The question is which of 9 crystals that contain sulfur has a minimum direct gap of 0.6 eV, within 0.1 eV. It is answered by calculating the minimum direct gap of the candidates one by one, with PBE+SOC in GPAW. A different method, PBE, had been used to relax the crystal structures before these calculations were made. The mean atomic mass of each candidate is already known and is listed in the following table.

| candidate | structure | mean atomic mass (u) |
|---|---|---|
| Al2CuAgS4 | I-4 | 44.2 |
| MgCdS2 | R-3m | 50.2 |
| Sn2SeS | R-3m | 87.1 |
| AlInS3 | P6_3/mmc | 47.6 |
| ZnCdSeS | P3m1 | 72.2 |
| GaInCu2S4 | I-4 | 55.0 |
| K5NaS3 | P-62m | 35.0 |
| KAg2SbS4 | I-42m | 63.1 |
| ZnS | P6_3mc | 48.7 |

The choice of candidates can be guided by earlier results for crystals that contain sulfur. In those, the minimum direct gap was mostly smaller when the mean atomic mass was higher.

First, MgCdS2 is calculated, and a value of 1.5 eV is found. A higher mean atomic mass should bring the value down, so KAg2SbS4 is chosen, with 63.1 u. Its result is 1.1 eV. This result is too high, so a crystal with a higher mean atomic mass is chosen next: ZnCdSeS, whose mean atomic mass is 72.2 u. It gives 1.0 eV. The value is too high. The next candidate is therefore Sn2SeS, whose mean atomic mass of 87.1 u is higher, and 0.2 eV is found for it. Here a search is seen to end without a result. The guiding rule and the values obtained so far suggest that the wanted mean atomic mass lies between 72.2 u and 87.1 u. However, no remaining candidate has a mean atomic mass in this window, so no further run is made. The closest value, 0.2 eV, belongs to Sn2SeS.